## Determination of the strain along [001] under uniaxial stress at which Cs2RbI3 (I4/mmm) attains a prescribed mean nearest-neighbour distance

It is asked at which strain along [001] under uniaxial stress the mean nearest-neighbour distance of Cs2RbI3 (I4/mmm) reaches 3.6931 Å, within 0.0050 Å. The question is answered by calculations with PBE+D3(BJ) in GPAW. The settings open to calculation are restricted to -1.5, 0, +1.5 and +3 %.

The starting point is 0 %, for which 3.7450 Å is found.

Because the current result is too high and stretching a crystal usually moves its atoms apart, the search proceeds to −1.5 %. The value found there is 3.6906 Å.

This is within the tolerance, and the search ends.